### Searching crystals of four elements for a target mean nearest-neighbour distance

Among 11 crystals of four elements, one with a mean nearest-neighbour distance of 2.507 Å is sought, within 0.030 Å. The candidates are calculated one by one with PET-MAD-S 1.6 in UPET 0.3.1. The mean atomic mass is already known for each candidate. It is listed below.

| candidate | mean atomic mass (u) |
|---|---|
| WMoS2O2 (Cmmm) | 62.65 |
| InAu4Pd2Bi (P4/mmm) | 165.56 |
| ZrTiTa2Si2 (Amm2) | 92.86 |
| YAl2GaN4 (C2/m) | 33.58 |
| GaAuTeSe (P3m1) | 118.32 |
| Cd3Hg3Te4Se2 (P3m1) | 133.95 |
| SrAl2GaSi (P-3m1) | 47.88 |
| PdPtSiGe (Pmc2_1) | 100.55 |
| ZnInCdPt (P4mm) | 121.92 |
| GaIn2AsN2 (Imm2) | 67.05 |
| In4SbAsN2 (Pmm2) | 85.50 |

Earlier results for crystals of four elements show a trend. Those with a higher mean atomic mass mostly have a larger mean nearest-neighbour distance. This trend guides the choice of candidates. The first crystal tried is InAu4Pd2Bi, with a mean nearest-neighbour distance of 2.879 Å. The value exceeds the target. The search moves to a lower mean atomic mass. GaAuTeSe has 118.32 u and gives 2.504 Å. This matches the target of 2.507 Å within the tolerance. The search ends with this crystal.